## Finding the strain along [001] under uniaxial stress that gives TiRuPb2O6 (I4/m) the wanted uniaxial stress

For TiRuPb2O6 (I4/m), the strain along [001] under uniaxial stress is varied until the uniaxial stress is 1.2 GPa within 0.2 GPa. Each run is a SevenNet-0 calculation in SevenNet. Runs are possible only at -1.6, -0.8, +0.8 and +1.6 %.

Run one is at −0.8 % and gives −1.3 GPa. Next run: +1.6 %, chosen because the value is too low and more stretching needs more tensile stress. It gives 2.3 GPa.

A straight line through the last two runs reaches the target at about +0.87 %. The nearest available setting is +0.8 %, which gives 1.2 GPa. This is within the tolerance, so the search ends.